We search 12 films that contain boron for one with a net spin moment per atom of 0.987 μB within 0.030 μB, calculating net spin moment per atom with PBEsol in Quantum ESPRESSO for one candidate at a time. The density of states near the Fermi level of the candidates, known from previous calculations, is listed below.

| candidate | crystal structure | film | DOS within 0.2 eV of the Fermi level (states/eV per atom) |
|---|---|---|---|
| CrB2(11-20) | P6/mmm | 7.4 Å | 0.60 |
| FeCoNi2B2(110) | Fmm2 | 5.4 Å | 0.90 |
| MnCoNi2B2(110) | Fmm2 | 5.4 Å | 0.73 |
| Mg2MnB6(001) | C2/m | 12.3 Å | 0.33 |
| Mn2Al3B10(11-20) | – | 8 Å, Mn at the surface | 0.32 |
| FeCoB2(100) | Pmn2_1 | 9.0 Å | 0.59 |
| FeCoB(110) | Fmmm | 3.5 Å | 0.81 |
| Cr2Mo5B14(11-20) | – | 11 Å, Cr at the surface | 0.45 |
| MnAl2B6(10-11) | – | 12 Å, Mn at the surface | 0.29 |
| Cr2AlB2(100) | Cmmm | 7.3 Å | 0.51 |
| Co3B(001) | Pnma | 4.3 Å | 1.09 |
| Fe4B3(001) | C2/c | 7.4 Å | 0.70 |

Previous results for films that contain boron establish a tendency for the net spin moment per atom to be larger where the density of states near the Fermi level is higher. The search makes use of this.

1. The first candidate, Mn2Al3B10(11-20), gives a net spin moment per atom of 0.294 μB.
2. The result is too low. Next is a crystal with a higher density of states near the Fermi level: FeCoNi2B2(110), with 0.90 states/eV per atom. It gives 0.618 μB.
3. The value falls short of the target. Co3B(001), whose density of states near the Fermi level is higher at 1.09 states/eV per atom, is calculated next. It gives 0.993 μB.

As this result lies within tolerance of the target value, this crystal is the one sought.